There are 9 crystals of space group P3m1 to choose from, and the aim is a density of 5.830 g/cm³, within 0.300 g/cm³. Each candidate's density is computed separately at the MACE-MPA-0 level in MACE 0.3.16.

The candidates, together with their mean atomic mass, already known, are set out below.

| candidate | mean atomic mass (u) |
|---|---|
| Ge2Pb5C3 | 121.7 |
| GaBSbN | 54.1 |
| InCuAg | 95.4 |
| Sn3CO8 | 41.3 |
| ZrTiWN3 | 60.8 |
| AlNiCu2 | 53.2 |
| YScInN3 | 48.5 |
| Si4GeC | 32.8 |
| Co5Ru3 | 74.7 |

Earlier results for crystals of space group P3m1 show that those with a higher mean atomic mass mostly have a higher density, and this guides the choice of candidate. For Sn3CO8, the first crystal calculated, the density is 2.976 g/cm³. To raise the result, a candidate with a higher mean atomic mass is needed, and Co5Ru3 (74.7 u) is calculated next, giving 10.146 g/cm³. A linear estimate places the target at a mean atomic mass of about 54.6 u, and the remaining candidate nearest to it is GaBSbN, whose mean atomic mass is 54.1 u. Its result is 5.646 g/cm³. The result agrees with the target of 5.830 g/cm³ to within the tolerance, so this crystal is the one required.